## Density search among crystals of space group I-4m2

Task: find which of 11 crystals of space group I-4m2 has a density of 4.32 g/cm³, within 0.20 g/cm³. Density calculated one candidate at a time with r2SCAN in VASP. Mean atomic mass is available for every candidate:

| candidate | mean atomic mass (u) |
|---|---|
| GaB2SbAs2 | 60 |
| HfMoCN | 75 |
| ScTaO4 | 48 |
| NbAlSi2O8 | 25 |
| CaMgNF | 24 |
| In2BSb2As | 93 |
| AlB2N3 | 15 |
| Nb2Ge2SnC | 77 |
| SrAuPdGe2 | 107 |
| Ga2InSb2P | 88 |
| Si2Ge2SnC | 55 |

For crystals of space group I-4m2, earlier results give a trend: where the mean atomic mass is higher, the density is mostly higher. The choice of candidates follows this.

AlB2N3 first. Result 3.44 g/cm³. Below target, so higher mean atomic mass next: NbAlSi2O8, mean atomic mass 25 u, gives 4.34 g/cm³. This crystal fits. No further candidates checked.